## Pressure and the maximum atomic spin moment of Fe2CoNi (Cm)

The task is to find the pressure at which the maximum atomic spin moment of Fe2CoNi (Cm) reaches 2.55 μB, within 0.01 μB. PBEsol calculations in the unnamed code provide the answer. We relax all structures with PBE before these calculations. We can run calculations only at 0, 2.5, 5 and 10 GPa.

We start at 0 GPa and obtain 2.59 μB. The search opens at the extreme end of the range, and the result there is too high. That leaves settings on one side only. We run 2.5 GPa next and obtain 2.57 μB. A linear estimate from the last two results points to roughly 5.0 GPa, so the next run goes to 5 GPa, the closest available setting, and returns 2.55 μB. This is close enough to 2.55 μB to meet the tolerance, so no further runs follow.

The table below lists every run described above, in the order we made them.

```
pressure (GPa)  max. spin moment of an atom (μB)
0                                           2.59
2.5                                         2.57
5                                           2.55
```